**Which pressure gives TiSi2O6 (C222) the wanted lattice parameter a**

For TiSi2O6 (C222), the pressure is varied until the lattice parameter a reaches 5.05 Å, within 0.01 Å. Each value comes from rev-vdW-DF2 in CP2K. Runs are restricted to 0, 2, 4 and 6 GPa, and no other settings can be requested.

The search begins at 4 GPa, with a result of 5.09 Å. The current result is too high, and pressure usually shortens the lattice parameters. The search therefore moves to 6 GPa and obtains 5.06 Å. The result lies within the tolerance, and the search ends after two runs.